**Crystals that contain beryllium: finding a crystal by its transverse speed of sound**

Which of these 12 crystals that contain beryllium reaches a transverse speed of sound of 1.54 km/s? A miss of up to 0.08 km/s is allowed. We compute the transverse speed of sound of one candidate after another, using PBEsol in GPAW.

The mean atomic mass is already known for every candidate. It is listed below.

| candidate | structure | mean atomic mass (u) |
|---|---|---|
| BeHgS2 | R3m | 68.4 |
| Be3HgS4 | P-43m | 44.5 |
| BeCuS2 | P-4m2 | 34.2 |
| BeCd2Te2Se | P3m1 | 94.7 |
| ZnBeTeS | Cm | 58.5 |
| CsBe4P3 | P4/mmm | 32.7 |
| Be2GeSnP4 | I-4 | 41.7 |
| MgZn2BeTe4 | P3m1 | 84.3 |
| Zn2BeSeS2 | P3m1 | 47.1 |
| BeAg2SnS4 | I-42m | 59.0 |
| BeCd2Se3 | P3m1 | 78.5 |
| Be2SiGeAs2P2 | P1 | 41.3 |

We use a rule from earlier results for crystals that contain beryllium. A higher mean atomic mass usually comes with a lower transverse speed of sound. This guides the choice.

Our first choice is Zn2BeSeS2. The calculation gives 2.94 km/s.

The result is above the target. We move to BeCd2Se3, with a higher mean atomic mass of 78.5 u. Its result is 1.88 km/s.

The last two results, joined by a straight line, point to a mean atomic mass of roughly 88.6 u. Next: MgZn2BeTe4 (84.3 u), result 2.02 km/s.

Against the rule of thumb, MgZn2BeTe4 takes us further from the target. The mean atomic mass is clearly not the only factor. We keep going. A higher mean atomic mass should bring the value down. So we try BeCd2Te2Se, at 94.7 u. The result is 1.55 km/s.

That is the crystal we wanted. It took four runs.